Selecting a crystal with a target volume per atom from crystals that contain calcium

Which of 11 crystals that contain calcium reaches a volume per atom of 26.54 Å³, within 0.60 Å³? To answer this, the volume per atom is calculated with SevenNet-0 in SevenNet, one candidate after another. The search can draw on the mean atomic mass, known for every candidate and set out in the table below.

| candidate | structure | mean atomic mass (u) |
|---|---|---|
| Ca4HfO6 | R-3c | 39.53 |
| CaSiSnO5 | C2/c | 33.36 |
| Ca2TaBiO6 | Pmm2 | 56.61 |
| Ca2TiPbO6 | P4/mmm | 43.12 |
| Sr2Ca2Sb2O | Imm2 | 73.56 |
| Ba3SrCa2O6 | P-62m | 56.31 |
| CaZrTiPbO6 | F-43m | 48.24 |
| CaMnIrP2 | I-4m2 | 69.84 |
| Ca2TiCrO6 | P4/mmm | 27.60 |
| Ba2CaWO6 | I4/m | 59.46 |
| CaLuAl4Ge4 | P2/m | 61.35 |

Earlier results for crystals that contain calcium show that those with a higher mean atomic mass mostly have a larger volume per atom, and this trend guides the choice of candidates.

The first candidate is Ca2TiPbO6, and its volume per atom is calculated to be 13.52 Å³.

The result is too low, so a candidate with a higher mean atomic mass is needed, and Sr2Ca2Sb2O, at 73.56 u, gives 28.57 Å³.

A straight line through the last two results puts the target at a mean atomic mass of about 69.45 u. Among the remaining candidates, CaMnIrP2 comes nearest, with 69.84 u, and it gives 15.39 Å³.

After three runs, the search ends without a match. Taken together with the rule that guided the selection, the results so far place the wanted crystal at a mean atomic mass between 69.84 u and 73.56 u, yet none of the candidates still untried falls within that interval. The closest result obtained was that of Sr2Ca2Sb2O, at 28.57 Å³.